## Finding the right share of Zn replaced by Mg for the band gap of ZnSiN2 (Pna2_1)

Our aim was to tune the share of Zn replaced by Mg until the band gap of ZnSiN2 (Pna2_1) came within 0.040 eV of 3.345 eV. All runs were done in VASP 6.6.1 with PBE. The runs were limited to 0, 25, 50, 75 and 100 %, so no other settings were available to us.

At 25 %, the result is 3.265 eV.

That falls short of the target. To find out which direction helps, we made a second run at 0 % and got 3.202 eV.

A straight line through the last two runs reaches the target at about 57 %. The nearest setting we can use is 50 %, and it gives 3.366 eV.

We stopped here, since this result is within the tolerance. In total the search took three runs.